Looking through crystals that contain gallium for a target mean nearest-neighbour distance

To find, among 12 crystals that contain gallium, the one with a mean nearest-neighbour distance of 1.71 Å, within 0.04 Å, I calculated the candidates one by one using rVV10 in the unnamed plane-wave code. The mean atomic mass, which did not need calculating, is given for each candidate in the table below.

<table>
<tr><th>candidate</th><th>structure</th><th>mean atomic mass (u)</th></tr>
<tr><td>Ga2TeSe</td><td>P-6m2</td><td>86.50</td></tr>
<tr><td>Ga2Fe2S5</td><td>P-3m1</td><td>45.72</td></tr>
<tr><td>GaN</td><td>Fmm2</td><td>41.87</td></tr>
<tr><td>Ga4Te3S3</td><td>C2/m</td><td>75.79</td></tr>
<tr><td>Ga2PI</td><td>P3m1</td><td>74.33</td></tr>
<tr><td>Ga2CuS4</td><td>P-3m1</td><td>47.32</td></tr>
<tr><td>Ga2Ge2Te5</td><td>P-3m1</td><td>102.52</td></tr>
<tr><td>Ga4Se3S</td><td>Pm</td><td>68.48</td></tr>
<tr><td>Ga2Se5</td><td>C2/m</td><td>76.33</td></tr>
<tr><td>AlGa2B2N5</td><td>Imm2</td><td>25.81</td></tr>
<tr><td>AlGa2N3</td><td>Fmm2</td><td>34.74</td></tr>
<tr><td>ScGaGe2Te5</td><td>P3m1</td><td>99.77</td></tr>
</table>

For crystals that contain gallium, earlier results show the mean atomic mass and mean nearest-neighbour distance mostly rise together: where the mean atomic mass is higher, the mean nearest-neighbour distance is mostly larger as well. That guided the choice. The first candidate was GaN, with a mean nearest-neighbour distance of 1.87 Å. Since the result was above the target, I moved to AlGa2N3, with a lower mean atomic mass of 34.74 u, and got 1.83 Å. That is too high, so next I took a crystal with a lower mean atomic mass: AlGa2B2N5, whose mean atomic mass is 25.81 u. It gave 1.71 Å. This is therefore the crystal the search was meant to find, reached after three runs.